Selection of a crystal with a given density from crystals that contain germanium

It is to be determined which of 12 crystals that contain germanium reaches a density of 8.726 g/cm³, with a tolerance of 0.200 g/cm³. The calculations are run one candidate at a time in Quantum ESPRESSO, with PBEsol.

The candidates are listed with their known mean atomic mass.

```
candidate,structure,mean atomic mass (u)
MgZnGeO3,P3m1,35.05
Ti2WMoSi4Ge4,C2,64.87
TaGe,zinc blende,126.79
MgGePb2N4,Aem2,70.92
ZrTi3Si4Ge4,C2,53.14
ZrTi9Ge6,Amm2,59.86
Ta12Si2GeSn,Fm-3,151.18
SrTi2GeO6,P4/mmm,35.20
RuGe3O8,Immm,37.25
Mg2Zn2SiGeS8,C2/m,38.33
Si3GeSnC3,R3m,38.95
Ge3N4,P31c,39.13
```

Earlier results for crystals that contain germanium show that those with a higher mean atomic mass mostly have a higher density. This was used to guide the choice of candidates.

For RuGe3O8, the first candidate, a density of 6.354 g/cm³ is calculated. The value lies below the target, and a candidate with a higher mean atomic mass is taken: Ti2WMoSi4Ge4 (64.87 u), which gives 7.512 g/cm³. Since the value is too low, a higher mean atomic mass is looked for. MgGePb2N4 (70.92 u) is chosen and gives 7.725 g/cm³. The result is below the target. TaGe, whose mean atomic mass is higher (126.79 u), is calculated next, and 8.726 g/cm³ is obtained. This crystal matches the target of 8.726 g/cm³ within the tolerance and is taken as the result of the search.